Using r2SCAN in VASP, runs at several settings of biaxial strain in the (11-20) plane are made until the density of InGaZnO4 (R3m) lies within 0.01 g/cm³ of 6.52 g/cm³. Runs can be done only at -3, -2, -1 and 0 %.

Starting at 0 %, the result is 6.35 g/cm³.

Here the value is too low. It is known that stretching a crystal usually lowers its density, so -2 % is chosen next. The run gives 6.47 g/cm³.

Next comes -3 %, the available setting nearest to -2.8 %, where a straight line through the last two runs reaches the target. It gives 6.52 g/cm³.

Since this lies within the tolerance of the target value, no further runs are needed.